### Biaxial strain in the (001) plane required for a target band gap in MgSiN2 (I-42d)

This entry documents a search for the biaxial strain in the (001) plane at which MgSiN2 (I-42d) attains a band gap of 3.59 eV (tolerance 0.01 eV), using PBE in GPAW 26.7.0. Calculations are available only at the following settings: 0, +0.75, +1.5 and +2.25 %.

The first run, at 0 %, gives 3.47 eV. A value that is too low at the outermost setting leaves only one direction open. This was the outcome of the first run, and the search continued with +0.75 %, which gave 3.50 eV.

Continuing in the same direction, the calculation at +2.25 % gives 3.59 eV. The result is close enough to 3.59 eV, so no further runs are needed. The search took three runs.